**ZnO (wurtzite): the biaxial strain in the (0001) plane at which a target mean nearest-neighbour distance is reached**

The mean nearest-neighbour distance of ZnO (wurtzite) is to be brought to 2.0009 Å, within 0.0009 Å, by choice of the biaxial strain in the (0001) plane. Runs at several settings are calculated with PW91 in SIESTA. No settings other than -0.75, 0, +0.75 and +1.5 % are accessible for the runs.

First, 0 % is tried. This gives 1.9941 Å.

It is known that stretching a crystal usually moves its atoms apart. With the current value too low, the search was therefore moved to +0.75 %, which gave 2.0006 Å.

This result is accepted, as it falls within the tolerance of the target. The search required two runs.